At which strain along [0001] under uniaxial stress does the elastic constant C33 of AlBP2 (R3m) reach 269.3 GPa, within 1.0 GPa? Calculations with PBEsol in Quantum ESPRESSO answer this. The data set covers -0.8, 0, +0.8 and +1.6 % and no other settings.

First run: at 0 %, 282.6 GPa.

The result is above the target. A second run at +1.6 % shows the direction. It gives 268.6 GPa.

This is within the tolerance. The search ends here.